### Finding the pressure that gives Al2Cu (I4/mcm) a prescribed density

Calculations with EAM in LAMMPS are used to determine the pressure at which the density of Al2Cu (I4/mcm) equals 4.643 g/cm³, within 0.010 g/cm³. Calculations can be carried out at the following settings only: 0, 2.5, 5 and 7.5 GPa.

At 0 GPa, the calculation yields 4.419 g/cm³. It is known that pressure raises the density. With the current value too low, the setting is therefore moved to 5 GPa, and 4.572 g/cm³ is obtained. Drawing a straight line through the two most recent results places the target at about 7.3 GPa. The calculation is carried out at 7.5 GPa, the setting closest to this, giving 4.642 g/cm³. This value is accepted, as it lies within the tolerance of the target.